Search among crystals that contain antimony for a specified effective electron mass

The aim was to find which of 13 crystals that contain antimony has an effective electron mass of 0.276 mₑ to within 0.020 mₑ. Candidates were calculated one after another with VASP at the r2SCAN level. The band gap of each candidate, as known from earlier calculations, is listed in the following table.

```
candidate	structure	band gap (eV)
AlGa2SbAs2	Imm2	0.8
AlIn3Sb2P2	C2	0.4
Al7Sb2As2P3	R3m	0.6
Al5In3Sb8	P3m1	0.7
AgSbS2	Pnma	1.5
AlIn3SbAsP2	Ima2	0.5
RbLi2Sb	Heusler	1.6
MgGeSb2	Pna2_1	0.6
Ga6SbAs5	P31m	0.6
Al2In3Sb5	C2	0.8
Ba2Sb2O5	P2_1/c	2.0
Li2SbAsO6	R3	4.0
Al4SbAsP2	I-42m	1.2
```

For crystals that contain antimony, earlier results indicate that the effective electron mass is mostly larger when the band gap is larger. This relation was applied in selecting the candidates.

For AlGa2SbAs2, the first candidate, the effective electron mass was calculated as 0.068 mₑ. Since the value fell short of the target, RbLi2Sb, with a larger band gap of 1.6 eV, was calculated next, yielding 0.439 mₑ. According to a linear estimate, the target corresponded to a band gap of about 1.2 eV. The next candidate was Al4SbAsP2 (1.2 eV), which gave 0.278 mₑ. This crystal is therefore the one that was sought, and the search was ended.